This section looks for the biaxial strain in the (001) plane at which the mean nearest-neighbour distance of LaAl2BiO6 (P4_2/mcm) comes to 2.0045 Å (to within 0.0010 Å). The calculations use r2SCAN+D3(BJ) in VASP. Only the settings -3, -2, -1 and 0 % are available for calculation.

A first calculation at 0 % yields 2.0119 Å. The current value is too high. It is known that stretching a crystal usually moves its atoms apart, so the appropriate next step is −2 %, for which the value is 1.9963 Å. Drawing a straight line through the last two results, we expect the target at about −0.9 %. The nearest setting we can use is −1 %. It gives 2.0039 Å. Since this is close enough to 2.0045 Å, the search ends at this point.